**Crystals of three elements and the search for a wanted Young's modulus**

Among 11 crystals of three elements, we seek a Young's modulus of 76.4 GPa, allowing a deviation of 10.0 GPa. Calculations with PBE in VASP proceed one candidate at a time. For each candidate, the volume per atom is already known from previous calculations. The table collects these values.

```
candidate     structure  volume per atom (Å³)
BaCa3S            Pm-3m                  39.1
Mg2In2O5       P6_3/mmc                  13.4
AlGa3Sb4          P-4m2                  30.0
HfPtSi     half-Heusler                  18.9
Si2PbC3            P3m1                  13.0
Sc2SeO2          I4/mmm                  15.1
Pb4Te3S           Pm-3m                  33.5
ZrSiO            P4/nmm                  13.4
NaSbO2             C2/c                  16.2
KSrI3            P4/mbm                  49.8
K2PtC2            P-3m1                  24.6
```

The choice of the next candidate follows a trend seen in earlier results for crystals of three elements: a larger volume per atom mostly comes with a lower Young's modulus. For BaCa3S, our first candidate, the calculation yields 22.6 GPa. Since the result falls short of the target, the next candidate has a smaller volume per atom. We take Pb4Te3S (33.5 Å³) and find 61.8 GPa. From a linear estimate through the last two points, the target requires a volume per atom near 31.4 Å³. The nearest remaining candidate is AlGa3Sb4, at 30.0 Å³, which gives 69.7 GPa. Here the result agrees with the target of 76.4 GPa, which identifies this crystal as the one sought.